Setting the lattice parameter a of BN (zinc blende) with the share of B replaced by Al: a worked example

Our task concerns BN (zinc blende). We look for the share of B replaced by Al at which its lattice parameter a is 3.84 Å, within 0.04 Å. The calculations use PBE and run in ABINIT 10.8.3. Keep in mind that only a few settings are available. They are 0, 25, 75 and 100 %.

The first run is at 100 %. It gives 4.40 Å. The first run sat at one end of the range of settings, and its result came out too high. That leaves settings on one side only. The next run, at 25 %, gives 3.84 Å. That is what we wanted. The target of 3.84 Å is reached within the tolerance, and the search ends after two runs.